## Finding a crystal with a given formation energy among crystals that contain hafnium

Our task is to find, among 9 crystals that contain hafnium, a crystal with a formation energy of -0.69 eV/atom, within 0.10 eV/atom. Each candidate is calculated in turn with PBE, using VASP. From earlier calculations we already know the volume per atom of each candidate, as listed in the following table.

```
candidate           volume per atom (Å³)
HfTi3Si2Ge2 (Pm)                    16.2
LuHfNbAl (Pmm2)                     21.0
HfCr6Ga6 (Immm)                     14.3
HfSnSe4 (Cmmm)                      27.5
MgHfCu2O4 (P-3m1)                   13.2
Hf2MoN3 (P-3m1)                     11.2
Mg2Hf3O8 (P6_3mc)                   12.6
Y4ZrHf3O14 (R-3m)                   13.2
SrCaHfBiO6 (F-43m)                  15.3
```

Our choice is guided by earlier results for crystals that contain hafnium, in which a larger volume per atom mostly went along with a higher formation energy.

1. The search opens with LuHfNbAl, whose calculated formation energy is -0.03 eV/atom.
2. As the last result is too high, we pick HfTi3Si2Ge2, whose volume per atom of 16.2 Å³ is smaller, and find -0.66 eV/atom.

With this result inside the tolerance, we have found the crystal we were looking for.